For Ga4Se3S (Cm) I look for the share of Se replaced by Te that brings the lattice parameter c to 6.762 Å within 0.020 Å. The runs are rVV10 calculations done in the unnamed plane-wave code. Only the settings 0, 33.3, 66.7 and 100 % are open to calculation.

The run at 100 % comes first and gives 6.993 Å. The first run used a setting at one end of the available range, and its result was too high. Only the settings on one side of it are left, so I run 66.7 % next. It gives 6.810 Å.

The last step went the right way but not far enough, so I go on to 33.3 %. It gives 6.706 Å. No available setting meets the target. The neighbouring settings 33.3 % and 66.7 % give results on either side of 6.762 Å, and neither is close enough. I report 66.7 % as the closest, with 6.810 Å, and estimate by linear interpolation that the target would be reached at about 51 %.